**Screening films with (001) faces for a given ionisation energy**

Among 11 films with (001) faces, one with an ionisation energy of 7.35 eV, within 0.10 eV, is sought. Calculations use WC in GPAW 26.7.0, for one candidate at a time. These calculations start from structures relaxed beforehand with r2SCAN. For each candidate, the band gap is known from earlier work. The table collects these results.

```
candidate    crystal structure    film  band gap (eV)
TiO2(001)                 Pnma   9.0 Å            2.4
MgGeO3(001)               Pnma   9.9 Å            2.0
Li4HN(001)              I4_1/a   4.9 Å            1.2
BeO(001)              P4_2/mnm   8.1 Å            6.0
GeO2(001)             P4_12_12  18.0 Å            2.2
PbSe(001)            rock salt   9.2 Å            0.8
InAs(001)                 Pa-3  11.1 Å            0.4
ZrTiO4(001)               P2_1  15.3 Å            2.5
PbS(001)             rock salt  11.9 Å            1.4
YAsO4(001)              I4_1/a  11.1 Å            3.9
CsReO4(001)           I4_1/amd  14.7 Å            4.2
```

Earlier work on films with (001) faces shows a trend. A larger band gap mostly comes with a higher ionisation energy. The next candidate is chosen with this in mind.

PbSe(001) is calculated first. It gives 4.46 eV. Too low. The next candidate should have a larger band gap. CsReO4(001), at 4.2 eV, gives 7.37 eV. This is the crystal that was looked for. The search took two runs.